The target was a volume per atom of 9.638 Å³ for CaB6 (Pm-3m), with a tolerance of 0.010 Å³, and the setting to find was the strain along [001] under uniaxial stress. All runs used LDA in CP2K 2026.2. Only the settings -2.25, -1.5, -0.75 and 0 % were available for runs, so I could not check anything in between.

My first run was at 0 %. It gave 9.782 Å³.

The result so far was too high, and stretching a crystal usually gives it more volume. That pointed to −1.5 % as the next setting, which gave 9.639 Å³. With that run inside the tolerance, the search was complete after two runs.